The goal is a density of 8.485 g/cm³ for NbMoN2 (P-3m1), within 0.020 g/cm³. We change the biaxial strain in the (11-20) plane and calculate the density with PET-OMAD-S, using UPET. You can run the calculation at 0, +1, +2 and +3 %, but at no other setting.

At 0 %, the first run gives 8.829 g/cm³. So far the result is too high. We use a known fact here: stretching a crystal usually lowers its density. This points to +1 %, which gives 8.718 g/cm³.

We draw a straight line through the last two results. It meets the target at about +3.1 %. We run at +3 %, the closest setting we have, and get 8.479 g/cm³. This lies within the tolerance. The search took three runs.